# Candidates from films with (110) faces for a required electron affinity

Candidates: 8 films with (110) faces. Wanted: an electron affinity of 3.6 eV, allowing 0.1 eV. Each is calculated in turn with PBE in Quantum ESPRESSO.

From previous calculations, the band gap of each candidate is as follows.

```
candidate,crystal structure,film,band gap (eV)
MgTe(110),zinc blende,20.7 Å,2.42
MgO(110),rock salt,10.5 Å,2.05
InN(110),zinc blende,12.5 Å,0.32
SiGe(110),zinc blende,"5.9 Å, H-capped",1.55
GeSn(110),zinc blende,"8.8 Å, H-capped",0.56
KAg3Se2(110),C2/m,12.7 Å,1.51
Al3As2P(110),–,"12 Å, P at the surface",1.04
MgSnPb4S6(110),P2/m,7.2 Å,1.42
```

Earlier results for films with (110) faces show that those with a larger band gap mostly have a smaller electron affinity. Used this to choose the next candidate.

For MgO(110), taken first, the calculated electron affinity is 2.6 eV. Going to a smaller band gap because the value is too low: Al3As2P(110), band gap 1.04 eV, result 4.3 eV. The last two results, joined by a straight line, meet the target at a band gap of about 1.46 eV. Of the remaining crystals, MgSnPb4S6(110) (1.42 eV) is closest. It gives 3.6 eV. This is the crystal sought (target 3.6 eV). Search stopped after three runs.